The aim is to find the volume per atom at which the pressure of HgS (rock salt) reaches -4.9 GPa, to within 0.2 GPa. This is answered with PBEsol calculations in VASP 6.6.1. The available runs are restricted to 20.26, 20.431, 21.735 and 22.036 Å³.

Starting at 21.735 Å³ yields -4.3 GPa.

The value so far is too high. Since a smaller volume means a higher pressure, the next setting lies on the side this indicates, and 22.036 Å³ gives -5.2 GPa.

The search ends without a match. Settings 21.735 Å³ and 22.036 Å³ are neighbours, and their results bracket the target of -4.9 GPa, yet both fall outside the tolerance. Of the two, 22.036 Å³ comes closest, with -5.2 GPa, and linear interpolation puts the target at roughly 21.94 Å³.